### A search of crystals that contain silicon for a given mean nearest-neighbour distance

Target: a mean nearest-neighbour distance of 2.69 Å, within 0.03 Å, among 12 crystals that contain silicon. Method: PBE in VASP 6.6.1, one candidate per run.

The mean atomic mass of each candidate is already known and is listed below.

\begin{tabular}{lrr}
\hline
candidate & structure & mean atomic mass (u) \\
\hline
HfSi2O6 & C222 & 36.7 \\
Si5Sn3C4 & Pm & 45.4 \\
HgSiAsN & P3m1 & 79.4 \\
HfWSi2 & P4/mmm & 104.6 \\
WMoSi3Ge & P4mm & 72.8 \\
HfWSi2O8 & Pm & 45.5 \\
SiSn & NiAs type & 73.4 \\
ZrHfTiSiO8 & Pmm2 & 39.5 \\
W2SiC & P-6m2 & 101.9 \\
TaNb2WSi4 & R3m & 82.9 \\
TaNb3Si8 & C222 & 57.0 \\
ZrHf2Ti4NbSi8 & Pmm2 & 59.8 \\
\hline
\end{tabular}

A guide for the search comes from earlier results for crystals that contain silicon. Within this group, a higher mean atomic mass mostly goes with a larger mean nearest-neighbour distance. We start with ZrHfTiSiO8. Its mean nearest-neighbour distance comes out as 1.85 Å. Since the value is too low, the next crystal should have a higher mean atomic mass. The choice is TaNb2WSi4, at 82.9 u, and it yields 2.53 Å. The value is too low. We move to a higher mean atomic mass and take W2SiC (101.9 u), which gives 2.30 Å. With W2SiC the value moved away from the target, contrary to the rule of thumb. The mean atomic mass evidently does not decide everything, and the search goes on. Because the last result falls short of the target, HfWSi2 is taken next for its higher mean atomic mass of 104.6 u. Its result is 2.68 Å. The deviation is within the tolerance. The crystal sought has therefore been found after four runs.